### Finding the number of layers at which BN (Fmm2) reaches a target minimum direct gap

At which number of layers does the minimum direct gap of BN (Fmm2) reach 6.5 eV, within 0.1 eV? This section answers the question with PBE0@PBE calculations in GPAW. The crystal structures used in these calculations had previously been relaxed with rev-vdW-DF2. Calculations are available only at 1, 2, 3 and 5 layers.

A first calculation at 5 layers yields 6.1 eV. A value that is too low at the extreme setting of the range leaves only one direction open. The search continued with 2 layers and obtained 6.5 eV. This lies within the tolerance, and the search ends after two runs.